Calculations with revPBE+D3(BJ), run in CP2K, are used here to find the number of layers that brings the minimum direct gap of CdCl2 (R-3m) to 3.84 eV within 0.02 eV. The search is confined to 1, 2, 3 and 5 layers, as these are the only settings at which runs can be made.

The search opens at 1 layer, with a result of 4.07 eV.

With the first run at a limit of the range and its value too high, the remaining candidates all lie on one side. Trying 2 layers next gives 3.85 eV.

That meets the target within the tolerance, so no further runs are needed.